Search over pressure for a set mean nearest-neighbour distance of ZrTaSiGe (Pmm2)

The question is which pressure brings the mean nearest-neighbour distance of ZrTaSiGe (Pmm2) to 2.64 Å, within 0.01 Å. Calculations with MS2 in VASP answer it. The set of possible settings is limited to 0, 4, 8 and 16 GPa.

Starting at 0 GPa yields 2.66 Å. The value so far is too high. It is known that pressure usually brings the atoms closer together. This points to 4 GPa. The run there gave 2.64 Å. This is close enough to 2.64 Å. The search is complete.